The task is to find the strain along [100] under uniaxial stress that brings the volume per atom of SnSiO4 (Cmmm) to 10.16 Å³. A deviation of up to 0.01 Å³ is accepted. We use MACE-MPA-0 in MACE 0.3.16. Only the settings -1, -0.5, 0, +0.5 and +1 % are available for runs.

First, a run at 0 %. It gives 10.21 Å³. The value so far is too high. It is known that stretching a crystal usually gives it more volume. The next run therefore used -1 % and gave 10.16 Å³. This is close enough to the target of 10.16 Å³. The search stops here.